Among 8 films that contain nitrogen, one is to be found whose electron affinity equals 4.045 eV within a tolerance of 0.090 eV. The candidates are calculated one after another, with vdW-DF-cx in SIESTA. The crystal structures had been relaxed with r2SCAN before these calculations were made. Earlier calculations give the band gap of the candidates, which is tabulated below.

| candidate | crystal structure | film | band gap (eV) |
|---|---|---|---|
| Sc4AlN5(010) | Immm | 8.9 Å | 0.346 |
| GeSn2N4(010) | P2_1/m | 6.6 Å | 0.422 |
| B3P2N(100) | Imm2 | 6.0 Å | 0.943 |
| Sc4AlGaN6(010) | C2/m | 9.2 Å | 1.145 |
| ScAl3N4(11-20) | P3m1 | 8.0 Å | 2.543 |
| AlN(10-10) | wurtzite | 16.2 Å | 2.821 |
| GaBN2(11-20) | P3m1 | 8.6 Å | 2.185 |
| Al3InN4(010) | Cm | 4.8 Å | 1.116 |

Earlier results for films that contain nitrogen show that those with a larger band gap mostly have a smaller electron affinity. This is used to guide the choice of the next candidate.

The first candidate chosen is GeSn2N4(010). Its electron affinity is calculated as 5.294 eV. The value lies above the target. A candidate with a larger band gap is therefore needed, and Sc4AlGaN6(010), with 1.145 eV, is calculated, giving 2.077 eV. The linear estimate from the last two results is a band gap of about 0.703 eV. Since B3P2N(100), at 0.943 eV, is the closest candidate remaining, it is calculated next, giving 4.682 eV. Drawing a straight line through the two most recent results places the target near a band gap of 0.992 eV. The candidate closest to this is Al3InN4(010) (1.116 eV), which yields 4.070 eV. Since the target of 4.045 eV is met within the tolerance, this crystal is taken as the answer.